RbSnBr3 (cubic perovskite): adjusting biaxial strain in the (111) plane to obtain a required strain normal to the plane

The strain normal to the plane of RbSnBr3 (cubic perovskite) is to be brought to -1.015 %, within 0.100 %, by adjusting the biaxial strain in the (111) plane. All runs use PBE in GPAW. Calculations are available only at the following settings: -1, -0.5, +0.5 and +1 %.

The first run, at +0.5 %, gives -0.670 %.

At this stage the result is too high. It is known that a crystal that is stretched in a plane usually gets thinner across it. The search therefore moves to +1 %, where the value is -1.331 %. Although the target of -1.015 % lies between the results for the neighbouring settings +0.5 % and +1 %, neither is within the tolerance. The closest result belongs to +1 %, namely -1.331 %. By linear interpolation, the target would be reached at approximately +0.76 %.